# Searching crystals that contain scandium for a chosen elastic constant C11

In this example we search among 14 crystals that contain scandium. The goal is an elastic constant C11 of 57.42 GPa, within 10.00 GPa. We run MACE-MPA-0 calculations in MACE, one candidate after another. For each candidate, the volume per atom has been calculated before. These values are collected below.

```
candidate            volume per atom (Å³)
Sc2ZnSnO6 (P-6m2)                  12.525
Sc5In2N7 (R-3m)                    11.932
YSc2InN4 (R-3m)                    12.736
Li2ScTaIr4 (R-3m)                  14.720
ScGa3 (Cu3Au type)                 17.563
Sc3NO3 (R-3m)                      12.586
ScAlIn2N4 (R3m)                    11.498
Sc4AlN5 (I4/m)                     10.898
RbScNiN2 (P-4m2)                   18.919
Sc2AlInN4 (I4/mmm)                 11.185
ScAl2 (cubic Laves)                18.285
Sc3AuRu2 (P4/mmm)                  17.561
ScTlTeSe (R3m)                     29.352
Y2ScN3 (P-3m1)                     13.708
```

Earlier work on crystals that contain scandium gives us a hint. If the volume per atom is larger, the elastic constant C11 is mostly lower. We follow this hint when choosing.

The first candidate is YSc2InN4. Its elastic constant C11 comes out as 354.88 GPa. The target is lower than this. We move to a crystal with a larger volume per atom. That is RbScNiN2, at 18.919 Å³. The result is 50.20 GPa. With 50.20 GPa, RbScNiN2 is within the tolerance. So RbScNiN2 is our result. The search needed two runs.